### Exercise: the pressure that gives Si2Ge (Imma) a chosen maximum zone-centre phonon frequency without LO shift

Exercise: at which pressure does the maximum zone-centre phonon frequency without LO shift of Si2Ge (Imma) reach 504.16 cm⁻¹, within 2.00 cm⁻¹? Calculations with PBEsol in GPAW 26.7.0 answer this. Only the settings 0, 1.5, 3, 4.5 and 6 GPa can be used for runs.

Start at 3 GPa: the result is 513.62 cm⁻¹.

The value is above the target, but one point gives no direction. A second run at 4.5 GPa gives 522.24 cm⁻¹.

A linear estimate gives about 1.4 GPa. The nearest setting that can be run is 1.5 GPa. It gives 504.60 cm⁻¹.

Close enough to 504.16 cm⁻¹, within the tolerance. Done.